We want to find the strain along [1-100] under uniaxial stress that brings the minimum direct gap of WS2 (R3m) to 1.89 eV, give or take 0.01 eV, using r2SCAN+D3(BJ) in VASP. Runs can be done at -1.2, 0, +1.2 and +2.4 %, but not at any setting in between or beyond.

Our starting point is +2.4 %, which gives 1.82 eV.

The value from the first run, taken at one end of the settings, is too low. Settings on one side are all that is left to try. Next comes 0 %, giving 1.97 eV.

A straight line through the last two runs reaches the target at about +1.3 %. The nearest available setting is +1.2 %, which gives 1.89 eV.

That meets the target of 1.89 eV. The search is complete after three runs.